We have 10 films with (010) faces and want one whose ionisation energy is 5.52 eV, give or take 0.10 eV. The ionisation energy is calculated with GPAW 26.7.0 at the PBE level, one crystal at a time. The table below lists the mean nearest-neighbour distance of each candidate, taken from earlier calculations.

| candidate | crystal structure | film | mean nearest-neighbour distance (Å) |
|---|---|---|---|
| TiO2(010) | Pnma | 9.4 Å | 1.833 |
| GeSe2(010) | Fdd2 | 22.1 Å | 2.399 |
| MgZn2O3(010) | Imm2 | 9.8 Å | 1.944 |
| YF3(010) | Pnma | 6.9 Å | 2.220 |
| GeSe2O6(010) | P2_1/c | 7.0 Å | 1.754 |
| Al2GaAs3(010) | Imm2 | 18.3 Å | 2.475 |
| Zn4TeSeS2(010) | Cm | 6.1 Å | 2.365 |
| MgMnS2(010) | Cm | 5.5 Å | 2.399 |
| Al3BP4(010) | Cm | 7.4 Å | 2.156 |
| Pb5SeS4(010) | C2/m | 4.3 Å | 2.738 |

Earlier results for films with (010) faces show that those with a larger mean nearest-neighbour distance mostly have a lower ionisation energy. We use this to guide our choice.

First, Pb5SeS4(010): the calculation gives 4.83 eV.

Too low. Following the rule of thumb, we move to a smaller mean nearest-neighbour distance and try Al2GaAs3(010) (2.475 Å), which gives 5.15 eV.

Using a linear estimate from the last two results, the target should lie at a mean nearest-neighbour distance of about 2.171 Å. The nearest candidate left is Al3BP4(010), at 2.156 Å, which gives 5.58 eV.

That falls within the tolerance, so the search among the crystals is complete.